Task: find which of 12 crystals that contain nitrogen has a band gap of 2.31 eV, within 0.09 eV. The band gap is calculated for one candidate at a time with rev-vdW-DF2 in VASP.

Earlier calculations give the mean nearest-neighbour distance of each candidate:

| candidate | structure | mean nearest-neighbour distance (Å) |
|---|---|---|
| GaB3N4 | Imm2 | 1.508 |
| Ga3Sb2N | Immm | 2.391 |
| ScAuIN | R3m | 2.493 |
| AlGaSbN | R3m | 2.121 |
| GaInN2 | P-62m | 1.907 |
| Al2B3PN4 | Cm | 1.543 |
| B3Sb2N5 | Fmm2 | 1.585 |
| InB2N3 | R-3c | 1.568 |
| LaAgNCl | R3m | 2.604 |
| ScBN2 | P-3m1 | 1.844 |
| BN | P-6m2 | 1.449 |
| MoSiN2F4 | Amm2 | 1.711 |

Earlier results for crystals that contain nitrogen indicate that those with a larger mean nearest-neighbour distance mostly have a smaller band gap, and the search uses this.

The search starts with LaAgNCl, whose band gap comes out as 1.51 eV. To raise the result, Ga3Sb2N is tried, with a smaller mean nearest-neighbour distance of 2.391 Å. It gives 0.00 eV. Against the rule of thumb, Ga3Sb2N moved the result away from the target. Mean nearest-neighbour distance alone does not decide, and the search goes on. Since the value is too low, the next candidate is MoSiN2F4, whose mean nearest-neighbour distance is smaller (1.711 Å). Result: 2.36 eV. This crystal is the match, found after three runs.